To find the pressure at which ZrTiO4 (P2_1/m) has a density of 5.143 g/cm³ (within 0.020 g/cm³), calculations were run with PBE using GPAW. Calculations exist at 0, 2.5, 5 and 10 GPa. Settings in between were not run.

The search starts at 0 GPa, where the result is 5.059 g/cm³. The current value is too low, and pressure raises the density. The search therefore moves to 5 GPa, which gives 5.241 g/cm³. The last two runs define a straight line that meets the target at about 2.3 GPa. The nearest setting available is 2.5 GPa, where the calculation gives 5.157 g/cm³. The result is within the tolerance, so the search stops here.